We look for the strain along [110] under uniaxial stress that brings the band gap of SiO2 (P2_13) to 5.571 eV, within 0.005 eV, calculating each setting with PBEsol in VASP. We can only run the calculations at -2.4, -1.2, 0, +1.2 and +2.4 %.

The first run, at -1.2 %, gives 5.678 eV. That is too high. One run does not show which way to go, so a second run follows at +1.2 %. It gives 5.623 eV. A linear estimate based on the last two runs gives +3.5 %. Next is +2.4 %, the closest available setting, with a result of 5.573 eV. This meets the target of 5.571 eV within the tolerance. The search is complete.